Let us find the strain along [001] under uniaxial stress at which V3Co (Pm-3n) reaches a mean nearest-neighbour distance of 2.3909 Å, to within 0.0010 Å. We try settings one at a time, calculating each with LAMMPS at the MEAM level. Only the settings -3, -2, -1 and 0 % are open to us, so we work with these.

Our first try is at 0 %, and it comes out at 2.4159 Å. The current value is too high, and stretching a crystal usually moves its atoms apart. Both together point to -2 % as the next setting. Running it gives 2.3991 Å. Using a linear estimate through the last two points gives about -3.0 %. The nearest setting is -3 %, and there the value is 2.3909 Å. That is close enough to the target of 2.3909 Å, and we can stop.